Finding the strain along [11-20] under uniaxial stress that gives Cu2AuI3 (P3m1) a chosen mean nearest-neighbour distance

At which strain along [11-20] under uniaxial stress does the mean nearest-neighbour distance of Cu2AuI3 (P3m1) reach 2.6072 Å, within 0.0006 Å? PBEsol calculations in GPAW 26.7.0 answer this. The set of possible settings consists of -2.4, -1.2, 0, +1.2 and +2.4 % and nothing in between.

The first run, at -2.4 %, gives 2.6004 Å. We know that stretching a crystal usually moves its atoms apart. With the current value too low, this points to 0 %, which yields 2.6070 Å. The result meets the target 2.6072 Å within the tolerance, and we stop here after two runs.